## Mean nearest-neighbour distance of Ni3IrSi2Ge2 (Pm) as a function of biaxial strain in the (001) plane

PET-OMat-S calculations in UPET 0.3.1 locate the biaxial strain in the (001) plane that gives Ni3IrSi2Ge2 (Pm) a mean nearest-neighbour distance of 2.3602 Å, within 0.0006 Å. The available runs cover 0, +1, +2 and +3 % and no settings in between.

A first calculation at 0 % returns 2.3565 Å. The current result is too low, and stretching a crystal usually moves its atoms apart. The search therefore tries +1 % next and obtains 2.3605 Å. That meets the target of 2.3602 Å within the tolerance, and the search stops. Interpolation places exactly 2.3602 Å at about +0.92 %.